Search over share of Zr replaced by Ti for a target lattice parameter a in Zr4HfN5 (Immm)

We run VASP with PBEsol at several values of the share of Zr replaced by Ti until the lattice parameter a of Zr4HfN5 (Immm) lies within 0.009 Å of 3.071 Å. Runs are possible only at 0, 25, 50, 75 and 100 %, and the search therefore stays within this set.

The first run, at 100 %, gives 3.021 Å. The value from the first run is too low. That run used an extreme setting, so the search moves to the one side left open and tries 50 %. The result is 3.120 Å.

A straight line through the two latest runs points to about 75 %. The closest available setting, 75 %, returns 3.074 Å. This lies within the tolerance, and the search ends after three runs.